## Finding the biaxial strain in the (0001) plane that gives SiGe2Sn (R3m) its desired mean nearest-neighbour distance

Calculations with PBE, performed in VASP, are used to locate the biaxial strain in the (0001) plane at which SiGe2Sn (R3m) has a mean nearest-neighbour distance of 2.508 Å, within 0.002 Å. Within this study, a crystal can be computed at 0, +1, +2 and +3 % only.

The search begins at +3 %, where the result is 2.519 Å. It is well established that stretching a crystal usually moves its atoms apart. As the current result was too high, the setting +1 % was the sensible next choice, and it returned 2.499 Å. On a linear estimate from the last two runs, the target lies near +1.9 %. The nearest setting on offer is +2 %, with a result of 2.509 Å. That is close enough to the target of 2.508 Å, so the search stops after three runs.